Which pressure gives Pd8SiPb3 (P-6m2) a volume per atom of 16.004 Å³? The tolerance is 0.060 Å³. Runs with PBEsol in VASP settle this. Each run must use one of the settings 0, 4, 8 and 12 GPa.

Starting at 4 GPa gives a value of 16.349 Å³. The result up to now is too high. The relevant fact is that pressure lowers the volume per atom. This points toward 8 GPa. At 8 GPa the value is 15.968 Å³. The tolerance is met. The search is complete after two runs. Interpolating between the runs gives about 7.62 GPa for exactly 16.004 Å³.